# Finding the pressure at which Si3C2 (Imm2) reaches a target density

The target for Si3C2 (Imm2) is a density of 3.379 g/cm³, within 0.020 g/cm³. The setting to find is the pressure, and PET-MAD-S 1.6 calculations in UPET are used for it. Calculations can be done at 0, 5, 10, 15 and 20 GPa and at no other setting.

We start at 0 GPa and get 2.918 g/cm³. The value so far is too low. Since pressure raises the density, the next setting to try is 10 GPa. It gives 3.240 g/cm³.

A linear estimate from the last two points puts the target near 14.3 GPa. We run the closest available setting, 15 GPa, and get 3.327 g/cm³. The last two runs, joined by a straight line, point to about 18.0 GPa. So the next run is at 20 GPa, the nearest setting available, and it gives 3.408 g/cm³. No available setting hits 3.379 g/cm³. It lies between the results of the neighbouring settings 15 GPa and 20 GPa, and both miss the tolerance. Closest is 20 GPa at 3.408 g/cm³. By linear interpolation, the target would be reached at about 18.2 GPa.